Matching a desired maximum zone-centre phonon frequency without LO shift within a set of crystals that contain tungsten

This section shows how to search a set of 10 crystals that contain tungsten for a maximum zone-centre phonon frequency without LO shift of 240.9 cm⁻¹, within 20.0 cm⁻¹. The maximum zone-centre phonon frequency without LO shift of each candidate is calculated in turn with PBEsol in VASP 6.6.1. The following table lists the known mean atomic mass of each crystal.

```json
[
  {"candidate": "HfW2 (cubic Laves)", "mean atomic mass (u)": 182},
  {"candidate": "TaWCN (P3m1)", "mean atomic mass (u)": 98},
  {"candidate": "NbW2MoSi8 (Cmmm)", "mean atomic mass (u)": 65},
  {"candidate": "HfWO5 (Pmn2_1)", "mean atomic mass (u)": 63},
  {"candidate": "TaCoW2 (F-43m)", "mean atomic mass (u)": 152},
  {"candidate": "VWCN (P3m1)", "mean atomic mass (u)": 65},
  {"candidate": "W5Mo3 (R32)", "mean atomic mass (u)": 151},
  {"candidate": "TaW3 (Pm-3n)", "mean atomic mass (u)": 183},
  {"candidate": "WMoSi4 (P2)", "mean atomic mass (u)": 65},
  {"candidate": "NbW3 (Cu3Au type)", "mean atomic mass (u)": 161}
]
```

Earlier results for crystals that contain tungsten show that those with a higher mean atomic mass mostly have a lower maximum zone-centre phonon frequency without LO shift. We use this trend to guide our choice.

Our starting candidate is HfWO5, whose maximum zone-centre phonon frequency without LO shift is found to be 971.7 cm⁻¹. Since the value is too high, the next candidate should have a higher mean atomic mass. We take TaW3 (183 u) and find 232.6 cm⁻¹. This is the crystal we were looking for, and the search ends here after two runs.